MgB2 (P6/mmm): shear modulus as controlled by share of Mg replaced by Sc

Target: a shear modulus of 155 GPa ± 3 GPa for MgB2 (P6/mmm). The setting varied is share of Mg replaced by Sc, and each run is a PET-OMAD-S calculation in UPET. The available settings are limited to 0, 25, 50, 75 and 100 %.

The search begins at 75 %, which yields 169 GPa.

As the result exceeds the target and one run cannot indicate the way to go, a further calculation is done at 25 %, with a result of 137 GPa.

On a straight-line estimate the target falls at about 53 %, so the next run is at the nearest setting, 50 %. It gives 153 GPa.

The result at 50 %, 153 GPa, is within tolerance. In total, three runs were needed.